Calculations with PBEsol in Quantum ESPRESSO 7.5 are carried out at several values of the pressure until the volume per atom of SrCd3F8 (Pm-3m) lies within 0.040 Å³ of 13.112 Å³. The available runs are limited to the settings 0, 2, 4, 6 and 8 GPa.

The initial run is made at 2 GPa and gives 13.485 Å³.

The search has so far produced a value that is too high. Because pressure lowers the volume per atom, it proceeds to 4 GPa, where the result is 13.247 Å³.

A linear estimate from the last two results places the target near 5.1 GPa. The closest setting that can be used is 6 GPa, which yields 13.031 Å³.

The target of 13.112 Å³ lies between the results for 4 GPa and 6 GPa, which are neighbouring settings, but neither falls within the tolerance. The closer of the two is 6 GPa, at 13.031 Å³. A linear interpolation between them reaches the target at about 5.3 GPa.